**Effect of share of Na replaced by Mg on the lattice parameter c of Na (hcp)**

At which share of Na replaced by Mg does the lattice parameter c of Na (hcp) reach 5.87 Å, within 0.04 Å? Calculations with PBEsol in VASP 6.6.1 answer this. The data set covers 16.7, 66.7, 83.3 and 100 % and no other settings.

First run: at 100 %, 5.14 Å. The first run used a setting at one end of the range. Its result was too low. Only settings on one side are left. The next run uses 83.3 % and gives 5.23 Å. Still short of the target. We continue in the same direction to 16.7 %, which gives 5.86 Å. This is within the tolerance. The search ends here.

All runs from this search are listed below in the order they were made.

```
share replaced (%)  c (Å)
100                  5.14
83.3                 5.23
16.7                 5.86
```